This entry seeks a crystal with an ionisation energy of 6.26 eV, within 0.02 eV, among 9 films that contain selenium. Each candidate is calculated in turn with LDA, using VASP. The calculations start from structures relaxed beforehand with r2SCAN. The table below lists the band gap for each candidate, taken from earlier calculations.

| candidate | crystal structure | film | band gap (eV) |
|---|---|---|---|
| BeCd4Te3Se2(010) | Cm | 8.7 Å | 1.5 |
| BeCdHgSe3(11-20) | P3m1 | 8.1 Å | 1.2 |
| Sn3TeSe2(100) | Immm | 8.7 Å | 0.4 |
| Mg4Se3S(11-20) | P-6m2 | 6.7 Å | 2.2 |
| InAgSe2(110) | I-42d | 6.4 Å | 1.3 |
| Cd5Te4Se(100) | I-4m2 | 9.1 Å | 1.2 |
| ZnPbSeS(10-10) | P6_3mc | 10.2 Å | 1.1 |
| CdHgTeSe(11-20) | P3m1 | 4.6 Å | 1.7 |
| ThSeO(100) | P4/nmm | 4.0 Å | 2.7 |

In earlier results for films that contain selenium, those with a larger band gap have mostly shown a higher ionisation energy. The search makes use of this.

The first candidate is Cd5Te4Se(100), with an ionisation energy of 5.52 eV.

The value lies below the target, so Mg4Se3S(11-20), whose band gap of 2.2 eV is larger, is calculated next, giving 5.72 eV.

With the result below the target, ThSeO(100) follows, having a band gap of 2.7 eV, which is larger. Its result is 6.26 eV.

This crystal meets the target within the tolerance and is the one sought, found after three runs.